The aim of this part of the work was to locate the biaxial strain in the (010) plane for which the density of CdHg3O4 (Pm) equals 9.896 g/cm³ within a tolerance of 0.010 g/cm³. The calculations were carried out with rVV10 in the unnamed code. Since runs are possible only at -2, -1, 0, +1 and +2 %, the answer is restricted to these values.

The search started from 0 %, which gives a value of 9.971 g/cm³. It is known that stretching a crystal usually lowers its density. As the current result was too high, this pointed to +1 % as the next setting, and the run there gave 9.902 g/cm³. The result is thus within the tolerance, and the search concluded after two runs in total.